Question: which of the 15 crystals of space group R-3m has a density of 1.8 g/cm³, within 0.3 g/cm³? I calculate the density with PBE in VASP, one candidate at a time.

The mean atomic mass of each candidate, known before the search:

\begin{tabular}{lr}
\hline
candidate & mean atomic mass (u) \\
\hline
Si5PbN8 & 32.83 \\
YSc6N7 & 32.62 \\
CoRu4 & 92.64 \\
Ta5Al2C3 & 99.47 \\
Ca4Ag2PbBi & 99.03 \\
LiAu4 & 158.96 \\
RbBiSe2 & 113.10 \\
MgSiAs2 & 50.56 \\
HgPbS2 & 117.98 \\
Al4CoMo & 43.80 \\
KYO2 & 40.00 \\
Mg4Zn3O7 & 28.95 \\
Mg & 24.30 \\
MgCoO2 & 28.81 \\
TiPbN2 & 70.77 \\
\hline
\end{tabular}

My choice follows earlier results for crystals of space group R-3m, in which a higher mean atomic mass mostly came with a higher density.

The first crystal I calculate is Si5PbN8, with a density of 5.7 g/cm³. Too high. I switch to a lower mean atomic mass, choosing Mg at 24.30 u: 1.8 g/cm³. This is the crystal sought. Search finished after two runs.